Calculations with HSE06@PBE in GPAW, performed for one candidate at a time, were used to find which of 11 crystals that contain zinc has a band gap of 2.674 eV, within 0.100 eV. For the geometries, we relied on an earlier relaxation with r2SCAN. The table below lists the known mean atomic mass of each candidate.

```
candidate	structure	mean atomic mass (u)
MgZnF4	I4_1md	27.61
Zn4CdSeS4	Cm	58.11
Zn3Cd5Te2Se2S4	Cm	81.22
Zn2Hg2SeS3	P3m1	88.39
ZnCd2TeSe2	P3m1	95.96
MgZnCdO3	Cm	41.68
ZnAg2SiO4	Pc	46.65
MgZnGa4O8	F-43m	35.47
LiZnSb	P6_3mc	64.69
MgZnO2	P-6m2	30.42
Zn3CdTe3Se	R3m	96.29
```

The choice of the next candidate was based on earlier results for crystals that contain zinc, in which a higher mean atomic mass mostly accompanies a smaller band gap.

We began with Zn3Cd5Te2Se2S4, whose band gap comes out as 1.022 eV. The result falls short of the target. Moving to a lower mean atomic mass, we calculated Zn4CdSeS4 (58.11 u) and obtained 2.641 eV. With this result within the tolerance, the crystal meets the target of 2.674 eV, and no further candidates were examined.